The target is a minimum direct gap of 1.161 eV, within 0.100 eV. The candidates are 9 films with (100) faces. Each run uses PBE in VASP 6.6.1 on one candidate. For each candidate, the mean nearest-neighbour distance is already known from previous calculations. The table collects these values.

```
candidate         crystal structure    film  mean nearest-neighbour distance (Å)
Sr2TiSnO6(100)               P4/mbm   5.7 Å                                2.031
NaLaTi2O6(100)                I-42m   8.2 Å                                1.997
LaLuO3(100)                    Pnma  12.0 Å                                2.205
LiBeAs(100)                  P4/nmm  11.3 Å                                2.383
Cd3Hg2Te4Se(100)              I-4m2   9.3 Å                                2.768
Mg4ZnS5(100)                   C2/m  10.6 Å                                2.406
Mg5Te3Se2(100)                 C2/m  18.3 Å                                2.753
Li2AgSb(100)                   Cmcm  12.1 Å                                2.758
CaCdF4(100)                    Pmmn   5.8 Å                                2.317
```

The choice of candidates is guided by earlier results. For films with (100) faces, those with a larger mean nearest-neighbour distance mostly have a smaller minimum direct gap. A first calculation for LaLuO3(100) yields a minimum direct gap of 3.273 eV. The target is lower than this. A larger mean nearest-neighbour distance is needed. Li2AgSb(100), with 2.758 Å, yields 0.429 eV. The target is higher than this. A smaller mean nearest-neighbour distance is needed. Mg4ZnS5(100), with 2.406 Å, yields 1.228 eV. The target of 1.161 eV is reached within the tolerance. This crystal is the answer, found after three runs.